### Matching a target Debye temperature within a set of crystals of space group P-3m1

Search among 10 crystals of space group P-3m1 for a Debye temperature of 322 K, within 4 K. Method: EAM in LAMMPS 22 Jul 2025, one candidate per run. The mean nearest-neighbour distance of each candidate is known from earlier calculations:

```
candidate  mean nearest-neighbour distance (Å)
Ta4W5                                    2.758
CoAg                                     2.585
AuMo2                                    2.744
Fe3Co2Pt                                 2.440
Au5Mo                                    2.771
Fe3Co2Ni                                 2.454
FeMo2                                    2.636
Co2NiCu3                                 2.508
Fe3Co2Pd                                 2.466
FeCo3                                    2.511
```

The choice relies on earlier results for crystals of space group P-3m1: where the mean nearest-neighbour distance is larger, the Debye temperature is mostly lower.

1. First candidate: Co2NiCu3. Its Debye temperature is 387 K.
2. Too high. Next is FeMo2, with the larger mean nearest-neighbour distance of 2.636 Å, giving 442 K.
3. FeMo2 moves the value away from the target. The rule of thumb fails here, and mean nearest-neighbour distance is not the only factor. The search continues. A candidate with a larger mean nearest-neighbour distance should bring the value down. The next one is Au5Mo, whose mean nearest-neighbour distance is 2.771 Å, and it gives 158 K.
4. The value is too low. AuMo2, with a smaller mean nearest-neighbour distance of 2.744 Å, comes next and gives 322 K.

This is the crystal that was sought. The search ends.